Calculations with PET-MAD-S 1.6 in UPET 0.3.1 are used to find the strain along [010] under uniaxial stress at which the mean nearest-neighbour distance of ZnCu2GeTe4 (Ama2) comes to 2.584 Å, to within 0.001 Å. Calculations are available only at -0.75, 0, +0.75 and +1.5 %.

Starting at −0.75 %, the calculation gives 2.576 Å. Because stretching a crystal usually moves its atoms apart, a value that is too low points to +0.75 % as the next setting. This run gives 2.584 Å. This lies within the tolerance, and no further runs are required.